This section determines the share of Se replaced by Te at which PdSe (NiAs type) attains a lattice parameter a of 4.01 Å, within 0.02 Å, using PBEsol calculations carried out in the unnamed plane-wave code. Calculations are available at 0, 16.7, 50, 83.3 and 100 % and at no other settings.

We begin at 83.3 %, where the calculation yields 4.11 Å. Because one result cannot indicate the direction, and this one lies above the target, a second point at 100 % is calculated. It comes out at 4.16 Å. According to a straight line through the two most recent results, the target lies at about 50 %. Since the nearest setting available is 50 %, the next run is made there and gives 4.00 Å. The target of 4.01 Å is thereby met within the tolerance, after three runs in all.